The share of Br replaced by Cl at which the volume per atom of InBr (Cmcm) reaches 33.305 Å³, within 0.200 Å³, is sought by calculations with PBE in the unnamed code. Runs are possible only at the following settings: 0, 25, 50, 75 and 100 %.

The search is started at 50 %, where 32.845 Å³ is obtained. This is too low, and one run does not show which way to go, so a second run is made at 75 %. It gives 32.123 Å³. From a straight line through the two most recent results, the target is expected near 34 %. At 25 %, the closest available setting, 33.716 Å³ is obtained. Between the adjacent settings 25 % and 50 % the result passes 33.305 Å³, but neither run is within the tolerance. The search therefore ends with no setting found. 33.716 Å³, for 25 %, is the closest value, and a straight line between the two results reaches 33.305 Å³ at about 37 %.